At which strain along [111] under uniaxial stress does the uniaxial stress of GePb (zinc blende) come to -1.242 GPa, within 0.100 GPa? Calculations with r2SCAN+rVV10 in VASP 6.6.1 answer this. At present, the runs are limited to -1.6, -0.8, +0.8 and +1.6 %.

A first calculation at +0.8 % yields 0.593 GPa. So far the result is too high, and more stretching needs more tensile stress. This points to -0.8 % as the next setting. It gives -0.605 GPa.

Drawing a straight line through the last two results puts the target near -1.65 %. The closest setting on offer, -1.6 %, gives -1.224 GPa. That result is close enough to -1.242 GPa, and the search stops after three runs.